I want to find the shear strain between [100] and [010] at which the mean nearest-neighbour distance of Cu2Pd5 (C2/m) reaches 2.618 Å, within 0.003 Å, using PET-OMat-S calculations in UPET 0.3.1. For this, I am restricted to runs at 0, +1.8, +3.6 and +5.4 %.

The first run, at +3.6 %, gives 2.634 Å. Above target. One run is not enough to choose a direction, so next is +5.4 %, giving 2.616 Å. Good enough: the result is within tolerance, and I made two runs in total. For exactly 2.618 Å, interpolation between runs gives a setting of about +5.20 %.